I sought the strain along [100] under uniaxial stress at which the band gap of Cd3TeSeS (Cm) comes to 0.86 eV with a tolerance of 0.01 eV, running HSE06 calculations in VASP 6.6.1 at several settings. The geometries come from an earlier relaxation with PBE. Calculations are available only at the following settings: -0.5, 0, +0.5 and +1 %.

The run at 0 %, with which I began, gives 0.84 eV.

That is too low, but from one point alone I cannot tell which direction raises it. I therefore tried +0.5 % and obtained 0.81 eV.

From the last two runs, a linear estimate puts the target at roughly -0.33 %. At -0.5 %, the nearest available setting, the result is 0.86 eV.

This meets the target of 0.86 eV within the tolerance, which concludes the search.